Which of 15 crystals that contain germanium has a band gap of 3.7 eV, within 0.2 eV? To find out, I calculated the band gap of the candidates one at a time with LDA in ABINIT. The calculations used crystal structures that had previously been relaxed with PBEsol.

For all candidates the mean atomic mass was already available, as follows:

| candidate | mean atomic mass (u) |
|---|---|
| TiGeO4 (Cmmm) | 31 |
| Si2GeO6 (C2) | 25 |
| GeO2 (P6_222) | 35 |
| Si3GeO8 (Pmmm) | 24 |
| LiGeBO4 (I-4) | 22 |
| Si5GeN8 (R-3m) | 23 |
| Ti2Ge (Fd-3m) | 56 |
| Mg2GeSnO6 (R3) | 34 |
| GeSn (zinc blende) | 96 |
| Li4Ti2SiGeO10 (P-4m2) | 21 |
| SiGeN2O (P2_1) | 29 |
| PtIr3Si3Ge (Pm) | 116 |
| GeSn (wurtzite) | 96 |
| Zr3Ge3N8 (R-3m) | 43 |
| Si3Ge2SnN8 (C2) | 33 |

The search was guided by a trend seen in earlier results for crystals that contain germanium, namely that a higher mean atomic mass mostly comes with a smaller band gap. I began with Si3Ge2SnN8, whose band gap came out as 2.3 eV. Since this falls short of the target, I turned to a crystal with a lower mean atomic mass, namely LiGeBO4 (22 u), and obtained 4.6 eV. The last two results, taken on a straight line, point to a mean atomic mass of about 26 u. With 25 u, Si2GeO6 comes nearest of the remaining candidates, and its result was 4.7 eV. Contrary to the rule of thumb, Si2GeO6 moved the result away from the target. The mean atomic mass clearly does not decide the matter alone, and the search went on. As the value was too high, I moved to TiGeO4, whose mean atomic mass of 31 u is higher. It gave 1.2 eV. On a straight line through the two latest results, the target corresponds to a mean atomic mass of about 27 u. Among the remaining crystals, SiGeN2O is closest at 29 u. It gave 3.8 eV. This is the crystal I was looking for, so the search ends here.